Which of 11 crystals that contain germanium has a mean nearest-neighbour distance of 2.3408 Å, within 0.0300 Å? We calculate the mean nearest-neighbour distance one candidate at a time with SevenNet-0 in SevenNet.

Known values of mean atomic mass for all candidates:

```
candidate,structure,mean atomic mass (u)
EuIr2Ge2,I4/mmm,136.33
Si4GeSnN8,Pm,29.70
Nb2GeC,R-3m,67.61
FeNiSiGe,P2_1,53.81
Mg2SiGeSn2O10,Cm,34.17
ZnIn6GeN8,P3m1,58.69
Si3GeO8,Pmmm,23.74
Si5Ge2PbC4,P3m1,45.08
W2Si3Ge,Amm2,87.43
Si3Ge2PbC2,Pm,57.59
Ge11Sn,Cm,76.47
```

For crystals that contain germanium, earlier results mostly pair a higher mean atomic mass with a larger mean nearest-neighbour distance. Candidates are picked with this in mind.

1. The first candidate is Si3GeO8, with a mean nearest-neighbour distance of 1.7996 Å.
2. Since the result falls short, the next pick has a higher mean atomic mass: Ge11Sn at 76.47 u, yielding 2.5109 Å.
3. The linear estimate from the last two results is a mean atomic mass of about 63.86 u. Nb2GeC, with 67.61 u, is nearest among those left and gives 2.3522 Å.

The search is therefore over: this crystal meets 2.3408 Å.